The aim is to identify, among 11 crystals of space group P2, a crystal with a band gap of 3.9 eV within 0.2 eV, calculating the band gap of one candidate after another with PBE+D3(BJ) in VASP.

The mean atomic mass of every candidate is already known and is listed below.

\begin{tabular}{lr}
\hline
candidate & mean atomic mass (u) \\
\hline
HfTiI8 & 124 \\
ZrHfCl4F4 & 49 \\
Al2AsPSe4S4 & 50 \\
HfSnF8 & 45 \\
NbSbCl8 & 50 \\
HfTiBr8 & 87 \\
HfTiF8 & 38 \\
TaInCl8 & 58 \\
HfTiCl8 & 51 \\
TeSe5 & 87 \\
TeSe & 103 \\
\hline
\end{tabular}

For crystals of space group P2, earlier calculations indicate that where the mean atomic mass is higher, the band gap is mostly smaller. This trend steers the search.

1. The crystal HfTiCl8 comes first, and its band gap turns out to be 2.4 eV.
2. That is too low, so a crystal with a lower mean atomic mass is chosen next: HfTiF8, whose mean atomic mass is 38 u. It gives 4.6 eV.
3. A linear estimate through the previous two points places the target at a mean atomic mass near 42 u. Of the untried candidates, HfSnF8 with 45 u lies closest and comes out at 4.1 eV.

The answer is therefore HfSnF8, with 4.1 eV, found in three runs.